Calculations with PBEsol in VASP are used to find the biaxial strain in the (0001) plane at which the mean nearest-neighbour distance of Ti6SeS5 (P-6m2) equals 2.4631 Å within 0.0010 Å. Runs are restricted to -1.5, -0.75, 0, +0.75 and +1.5 %, and the search is confined to these settings.

A first run at 0 % yields 2.4585 Å.

It is known that stretching a crystal usually moves its atoms apart. Because the current value is too low, the next run used +0.75 % and obtained 2.4636 Å.

This is within the tolerance. The search is complete after two runs.

By interpolation between runs, the exact value 2.4631 Å corresponds to about +0.676 %.